On the thickness of a film with (10-10) faces needed for a given minimum direct gap in ZnTe (wurtzite)

For ZnTe (wurtzite), the aim is a minimum direct gap of 2.81 eV, within 0.05 eV, and the thickness of a film with (10-10) faces needed for it is sought through calculations with GLLB-SC in GPAW. Before these calculations, the structures were relaxed with another method, PBE. Runs could be performed at 3.8, 7.5, 11.3 and 15.1 Å and at no other settings.

The first run, at 11.3 Å, gives 2.59 eV.

With the result too low and no direction yet known, a second run is made at 3.8 Å, giving 3.40 eV.

The runs at 3.8 Å and 11.3 Å lie on either side of the target. At 7.5 Å, between them, the value is 2.83 eV.

Since this is within the tolerance of the target value, the search was complete after three runs.